The question was at which pressure the mean nearest-neighbour distance of TaGe2Pb2C (P3m1) reached 2.5070 Å, within 0.0010 Å. We answered it with PBE calculations in VASP. The available settings were 0, 0.5, 1 and 1.5 GPa. No others could be used.

We started at 1.5 GPa. The result was 2.4911 Å.

Pressure usually brings the atoms closer together. The value so far was too low, so this fixed the side to search. We ran 1 GPa and obtained 2.4987 Å.

Fitting a straight line to the last two points gave about 0.45 GPa. At 0.5 GPa, the nearest available setting, the value was 2.5074 Å.

The target was 2.5070 Å, and this result fell within the tolerance. The search ended.